**Matching a wanted Young's modulus across crystals that contain sodium**

We search 12 crystals that contain sodium for a Young's modulus of 67.68 GPa, allowing 5.00 GPa. One candidate at a time is calculated with MACE-MPA-0 in MACE.

The mean nearest-neighbour distance of every candidate is already known from earlier calculations. The table lists these values.

| candidate | structure | mean nearest-neighbour distance (Å) |
|---|---|---|
| NaLaSn2O6 | C2/m | 2.0747 |
| Na3TaH6O7 | R3 | 1.4780 |
| Na2ZrMoO6 | R3 | 2.0523 |
| NaBSe2 | Amm2 | 2.1988 |
| Na10In2Se3S5 | P1 | 2.6823 |
| KNa2AgO2 | I4mm | 2.2522 |
| NaLiAg2O2 | C2/c | 2.1155 |
| Na2LaLuS4 | C2/m | 2.7871 |
| Na2Ga2Si3GeO12 | P1 | 1.7579 |
| NaCd3 | Fm-3m | 3.1174 |
| NaBi3 | Cu3Au type | 3.5093 |
| NaGdGa6 | P4/mmm | 2.9870 |

Earlier results for crystals that contain sodium show that those with a larger mean nearest-neighbour distance mostly have a lower Young's modulus. This guides the choice of the next candidate.

Starting with NaLiAg2O2, the Young's modulus comes out as 49.00 GPa. The result is too low. With a smaller mean nearest-neighbour distance of 2.0523 Å, Na2ZrMoO6 is next and gives 138.50 GPa. The result is too high. With a larger mean nearest-neighbour distance of 2.0747 Å, NaLaSn2O6 is next and gives 68.46 GPa. The match is within the tolerance, so the search over crystals is complete.